## Selecting among crystals of space group I-4m2 by minimum optical phonon frequency

Among 15 crystals of space group I-4m2, one is to be found whose minimum optical phonon frequency equals 113.0 cm⁻¹ within a tolerance of 6.0 cm⁻¹. The candidates are calculated one after another, with PET-OMat-S in UPET 0.3.1. For each candidate, the bulk modulus has been calculated previously. These values are collected in the table.

| candidate | bulk modulus (GPa) |
|---|---|
| TiGa2Ag | 91.98 |
| In5SbAs4 | 45.62 |
| Si4GeC5 | 198.16 |
| ZrPtRuSi2 | 186.34 |
| MgHg4Se5 | 41.58 |
| HfSi2C3 | 179.57 |
| Ga2TlSb3 | 37.73 |
| Al2InSb2As | 49.12 |
| CoNiCuMo | 213.22 |
| Ga5SbAs2P2 | 60.44 |
| Ga2InSbN2 | 81.74 |
| Cd5TeSe4 | 42.19 |
| TiSi2C3 | 183.86 |
| ZrNiRuSi2 | 174.33 |
| LaCoPtSi2 | 117.37 |

Among crystals of space group I-4m2, a higher bulk modulus has mostly been found to go with a higher minimum optical phonon frequency. The choice of candidates is guided accordingly. The search is begun with MgHg4Se5, for which 22.1 cm⁻¹ is obtained. This is too low, so a crystal with a higher bulk modulus is taken next: LaCoPtSi2, whose bulk modulus is 117.37 GPa. It gives 113.3 cm⁻¹. This crystal meets the target within the tolerance, and no further candidates are examined after two runs.